Goal: a volume per atom of 17.552 Å³ for Cu2Ag10Sn3Sb (Pm), within 0.005 Å³, by adjusting the strain along [010] under uniaxial stress. All runs use PBEsol in the unnamed plane-wave code. The workflow only runs at a fixed set of settings, so I can choose among -1.6, -0.8, 0, +0.8 and +1.6 % and no other values.

My first run is at 0 % and gives 17.591 Å³.

The value so far is too high. Since stretching a crystal usually gives it more volume, I moved to -0.8 %, which gave 17.562 Å³.

Still short of the target, I go further in the same direction, to -1.6 %, which gives 17.536 Å³.

This search found no setting within the tolerance. The target, 17.552 Å³, lies between the results of the neighbours -1.6 % and -0.8 %. I keep -0.8 % as the closest, with 17.562 Å³, and a linear estimate between the two gives about -1.11 %.